We are looking for a crystal among 14 crystals that contain barium whose band gap is 2.28 eV to within 0.20 eV. The band gap is calculated for one candidate after another, using r2SCAN in GPAW. For each candidate, the formation energy is known from previous calculations. These values are collected here.

```json
[
  {"candidate": "BaSr3H6Se12N2 (P-6)", "formation energy (eV/atom)": -0.5646},
  {"candidate": "BaCaZr2O6 (Fm-3m)", "formation energy (eV/atom)": -3.4980},
  {"candidate": "Ba4Zr2HfTiO12 (I4mm)", "formation energy (eV/atom)": -3.5421},
  {"candidate": "BaAu2O2 (I4_1/amd)", "formation energy (eV/atom)": -1.2160},
  {"candidate": "Ba2ZnB2O6 (R-3m)", "formation energy (eV/atom)": -2.6958},
  {"candidate": "BaSn5 (P6/mmm)", "formation energy (eV/atom)": -0.2684},
  {"candidate": "Ba2NCl (R-3m)", "formation energy (eV/atom)": -1.5581},
  {"candidate": "BaSrSn6 (Fm-3m)", "formation energy (eV/atom)": -0.3392},
  {"candidate": "BaSn2PbO6 (P4/mmm)", "formation energy (eV/atom)": -2.0014},
  {"candidate": "Ba3SrTi2O8 (Amm2)", "formation energy (eV/atom)": -3.2443},
  {"candidate": "BaSr2Ti3O9 (P-3m1)", "formation energy (eV/atom)": -3.4071},
  {"candidate": "Ba4Ge2TeSe4S3 (Pm)", "formation energy (eV/atom)": -1.5790},
  {"candidate": "Ba2ScBiO6 (P4/mmm)", "formation energy (eV/atom)": -2.6109},
  {"candidate": "BaZrFe2O6 (P4/mmm)", "formation energy (eV/atom)": -2.1602}
]
```

To choose among the candidates, we relied on a trend seen in earlier results for crystals that contain barium: a higher formation energy mostly goes with a smaller band gap. First we calculate BaAu2O2, which gives 2.01 eV. Since we are below the target, we look for a lower formation energy. For Ba2NCl it is -1.5581 eV/atom, and the result is 1.28 eV. With Ba2NCl, the value went the wrong way, contrary to what the rule of thumb suggests. Evidently the formation energy alone does not decide the outcome. We carry on. We need to bring the value up, so the next crystal should have a lower formation energy. We pick BaZrFe2O6 (-2.1602 eV/atom) and get 0.00 eV. The result for BaZrFe2O6 does not fit the rule of thumb, since it lies further from the target than before. More than the formation energy must play a part, so we keep searching. We need to bring the value up, so the next crystal should have a lower formation energy. We pick Ba4Zr2HfTiO12 (-3.5421 eV/atom) and get 3.10 eV. From a linear estimate based on the last two results, a formation energy of about -3.1766 eV/atom should reach the target. The best match left is Ba3SrTi2O8, at -3.2443 eV/atom, which gives 2.28 eV. This crystal fulfils the target of 2.28 eV. It is the one we were looking for, found after five runs.